Calculations with r2SCAN in GPAW were used to locate the biaxial strain in the (111) plane at which the minimum direct gap of Li2O (antifluorite) came to 6.01 eV, within 0.02 eV. Only the settings -1.6, -0.8, 0, +0.8 and +1.6 % were available for the calculations.

The first run, at 0 %, gave 5.93 eV. The value so far was too low, so a second calculation was performed at +1.6 % to determine the direction. This gave 5.70 eV. A linear estimate based on the last two runs gave about -0.56 %, and the next calculation was made at the nearest setting, -0.8 %. It gave 6.00 eV. At -0.8 %, the 6.00 eV obtained met the target. The search required three runs.